A search over pressure for a chosen lattice parameter a of Ag (hcp)

For Ag (hcp), the question was at which pressure its lattice parameter a would equal 2.8060 Å, to within 0.0010 Å. Runs with LDA in SIESTA 5.4.2 were made to answer it. Runs could be performed only at 0, 1.5, 3 and 4.5 GPa.

At 0 GPa, the first run gave 2.8136 Å. The value so far was too high. Since pressure usually shortens the lattice parameters, the next run used 3 GPa, which gave 2.8007 Å. Drawing a straight line through the last two results placed the target near 1.8 GPa. The closest setting available was 1.5 GPa, and it gave 2.8064 Å. This met the target within the tolerance, which concluded the search.